At which biaxial strain in the (001) plane does the band gap of AlGa2As3 (Imm2) reach 1.335 eV, within 0.020 eV? GLLB-SC calculations in GPAW 26.7.0 are used to find out. Structure relaxation had been done beforehand with PBEsol. The accessible settings are limited to -0.8, 0, +0.8 and +1.6 %.

The first run, at 0 %, gives 1.630 eV. With the value too high and only one point so far, the next calculation is placed at +1.6 %, which yields 1.331 eV. With the result this close to 1.335 eV, within the tolerance, no further runs are needed. The search took two runs. Exactly 1.335 eV would lie at about +1.579 %, interpolated between the runs.